For SiGe (R-3m), the thickness of a hydrogen-capped film with (11-20) faces was sought at which the band gap equalled 0.919 eV to within 0.060 eV. All runs used PBE in GPAW 26.7.0. Only the settings 4, 6, 7.9 and 9.9 Å were available for runs.

The starting point was 7.9 Å. The result was 1.138 eV. The first value was above the target. A probe at 9.9 Å was made next and yielded 0.959 eV. The tolerance was met, and the search ended here.